For TiNbSi2Ge2 (C2), the strain along [100] under uniaxial stress is varied until the uniaxial stress comes to -1.7 GPa within 0.3 GPa. Runs use UPET 0.3.1 with PET-MAD-S 1.6. The available settings are -1, -0.5, +0.5 and +1 %. Runs at other settings are not possible.

Run 1 at +0.5 %: 1.1 GPa.

With the value too high, the search moves toward -0.5 % because more stretching needs more tensile stress. That run gives -1.2 GPa.

The direction was right but the step too short. Going further, to -1 %, gives -2.5 GPa.

Between -1 % and -0.5 %, two neighbouring settings, the result passes -1.7 GPa without either run falling within the tolerance. The best available setting is -0.5 %, with -1.2 GPa, and a linear estimate puts the target at about -0.69 %.